## Matching a target shear modulus within a set of crystals of space group P4/mmm that contain oxygen

Using MACE-MPA-0 in MACE, we work through 8 crystals of space group P4/mmm that contain oxygen, one at a time, in search of a shear modulus of 21.18 GPa within 3.00 GPa.

For each candidate, the mean nearest-neighbour distance is already known from earlier calculations:

```
candidate   mean nearest-neighbour distance (Å)
CaTa3Pb2O9                               2.1733
Ba2YTaO6                                 2.2419
YScAl2O6                                 1.9798
BaSnTeO2                                 2.5789
Sr3Zr2RuO9                               2.2080
RbLaSi2O6                                2.0041
BaRu2PbO6                                2.1686
TiPbTeO2                                 2.3774
```

Earlier results establish a rule that holds for crystals of space group P4/mmm that contain oxygen: as the mean nearest-neighbour distance rises, the shear modulus mostly falls. This rule steers the search.

1. For the first candidate, TiPbTeO2, the calculation yields 30.77 GPa.
2. Since the result is too high, the next candidate has a larger mean nearest-neighbour distance. We choose BaSnTeO2 (2.5789 Å) and obtain 22.81 GPa.

This crystal is the one the search looks for, so it ends here.